Question: which of 12 crystals of the NiAs type has a Fermi velocity of 4.787 ×10⁵ m/s, within 0.200 ×10⁵ m/s? We calculate the Fermi velocity with rSCAN in VASP 6.6.1, one candidate at a time. Before these calculations, the structures had been relaxed with PBEsol. Each candidate with its mean atomic mass, which we already have:

\begin{tabular}{lr}
\hline
candidate & mean atomic mass (u) \\
\hline
CoAs & 66.93 \\
CrP & 41.48 \\
MoAs & 85.44 \\
CrSb & 86.88 \\
AlSb & 74.37 \\
MnSe & 66.95 \\
RhAs & 88.92 \\
AgAu & 152.42 \\
CrAs & 63.46 \\
AuSn & 157.84 \\
FeAs & 65.38 \\
NiAs & 66.81 \\
\hline
\end{tabular}

In earlier results for crystals of the NiAs type, mean atomic mass and Fermi velocity mostly rise together: a higher mean atomic mass, a higher Fermi velocity. That tells us where to look. NiAs first. Its Fermi velocity is 6.061 ×10⁵ m/s. Too high. So next a crystal with a lower mean atomic mass: CrP, whose mean atomic mass is 41.48 u. It gives 3.896 ×10⁵ m/s. A straight line through the last two results puts the target at a mean atomic mass of about 51.90 u. Of the candidates left, CrAs comes nearest, at 63.46 u, and gives 4.912 ×10⁵ m/s. This is the crystal that was sought, with a value matching 4.787 ×10⁵ m/s.